We want to find the strain along [0001] under uniaxial stress at which AlCuO2 (P6_3/mmc) has a minimum direct gap of 4.605 eV, give or take 0.020 eV. To get there, we run GLLB-SC in GPAW. All structures had already been relaxed with PBEsol before these calculations. The runs are limited to -4.5, -3, -1.5 and 0 %, with nothing in between.

We start at 0 % and get 4.276 eV. Here the first run already used the outermost setting and landed too low. With only one side left to try, we take −1.5 %, and the result is 4.491 eV. The linear estimate from the last two runs puts the target at about −2.3 %. At −3 %, the nearest option, we get 4.564 eV. From a straight line through the last two runs, the target should be around −3.8 %. We run at −4.5 %, the nearest available setting, and get 4.616 eV. This is close enough to 4.605 eV, within the tolerance, so the search is done after four runs.